**Searching crystals of space group C2/m that contain oxygen for a given transverse speed of sound**

This section looks for one among 10 crystals of space group C2/m that contain oxygen with a transverse speed of sound of 3.79 km/s, within 0.10 km/s. Candidates are calculated one at a time with SevenNet-0+D3(BJ) in SevenNet.

The table below lists the volume per atom of each candidate. These values come from earlier calculations.

| candidate | volume per atom (Å³) |
|---|---|
| LiLa4GaO8 | 13.35 |
| ZnSnO3 | 12.90 |
| Sr2CdTeO6 | 13.96 |
| BaSi2O5 | 11.30 |
| TaGaO4 | 12.69 |
| Y2InCu3O6 | 14.91 |
| Nb4Cu2O11 | 14.11 |
| Si6GeSnO16 | 8.63 |
| HfTi2SiO8 | 10.25 |
| ScAlCu2O4 | 11.35 |

Earlier work on crystals of space group C2/m that contain oxygen gives a rule. A larger volume per atom mostly means a lower transverse speed of sound. The search follows this rule.

HfTi2SiO8 is the first candidate. Its transverse speed of sound is 4.31 km/s. The value is too high. So the search moves to a larger volume per atom. The next candidate is BaSi2O5 (11.30 Å³), which gives 3.81 km/s. So this crystal meets the target of 3.79 km/s. The search stops.